This report tracks a search: we vary the biaxial strain in its plane for WTeSe (single layer) until its minimum direct gap reaches 1.62 eV within 0.02 eV, calculating with GLLB-SC in GPAW 26.7.0. All structures have already been relaxed with PBEsol, and we use them as they are. We restrict the search to 0, +0.75, +1.5 and +2.25 %, since the setup allows runs at these settings only.

We start at 0 % and get 2.00 eV. At the outermost setting the first run gives a value that is too high. The remaining candidates all lie on one side, and the next run, with +1.5 %, gives 1.73 eV. A linear estimate from the last two runs puts the target near +2.11 %. We run the nearest available setting, +2.25 %, and get 1.62 eV. The value is close enough to 1.62 eV, so no further runs follow.